The task is to find which of 11 lead-doped crystals has a substitution energy of 6.351 eV, to within 0.070 eV. Calculations with PBE+D3(BJ) in VASP 6.6.1 give the substitution energy of one candidate at a time.

The table below collects the change in volume per atom of every candidate, taken from earlier calculations.

```
candidate       crystal structure                                                              defect  change in volume (%)
In2BiSbTe6                     Cm                                          Pb-doped, cell of 30 atoms                  0.33
Sb4Te5Se                     R-3m                                          Pb-doped, cell of 30 atoms                  0.24
MnBi2Te4                     R-3m                                          Pb-doped, cell of 28 atoms                  2.46
VBiS4                       P-6m2                                          Pb-doped, cell of 24 atoms                 -4.19
LiHO                       P4/nmm   Pb-doped, −1% biaxial strain in the (001) plane, cell of 24 atoms                  6.48
GaInSeS                      P3m1                                          Pb-doped, cell of 32 atoms                  2.75
Al2Cu2Bi2S3Cl8             P6_3/m                                          Pb-doped, cell of 34 atoms                  0.43
Ga3InSe3S                    P3m1                                          Pb-doped, cell of 32 atoms                  1.18
Bi5SbSe6                     P3m1                                          Pb-doped, cell of 36 atoms                 -0.18
GaIn3Se3S                    P3m1  Pb-doped, +3% biaxial strain in the (0001) plane, cell of 32 atoms                  0.86
GaIn3S4                      P3m1                                          Pb-doped, cell of 32 atoms                  1.41
```

For lead-doped crystals, earlier results link a larger change in volume per atom to a higher substitution energy in most cases, and the search relies on this link.

A calculation for Pb-doped GaIn3S4, the first candidate, yields 1.486 eV. Too low, so we pick a crystal with a larger change in volume per atom. The choice is Pb-doped LiHO, at 6.48 %, which gives 6.348 eV. This crystal is the one the search looks for, so the search ends.